Finding the biaxial strain in the (110) plane that gives AlP (zinc blende) a wanted mean nearest-neighbour distance

Question: what biaxial strain in the (110) plane gives AlP (zinc blende) a mean nearest-neighbour distance of 2.3953 Å, within 0.0010 Å? Runs at several settings with PBE in VASP 6.6.1 answer it. The available settings are -1.2, 0, +1.2 and +2.4 %. Runs at other values are not possible.

We start at 0 % and obtain 2.3839 Å. So far the result is too low. From physics we know that stretching a crystal usually moves its atoms apart. Following that, the next run is at +1.2 %, which gives 2.3909 Å. From the last two results, a straight line meets the target at roughly +2.0 %. The run at +2.4 %, the closest available, gives 2.3980 Å. Since +1.2 % and +2.4 % are adjacent settings and the target 2.3953 Å lies between their results, the search cannot go further. Neither result is within the tolerance. The closer is +2.4 %, giving 2.3980 Å. A linear estimate between the two places the target at roughly +1.9 %.

Below is the full list of runs, in the same order as they were made.

| strain (%) | mean nearest-neighbour distance (Å) |
|---|---|
| 0 | 2.3839 |
| 1.2 | 2.3909 |
| 2.4 | 2.3980 |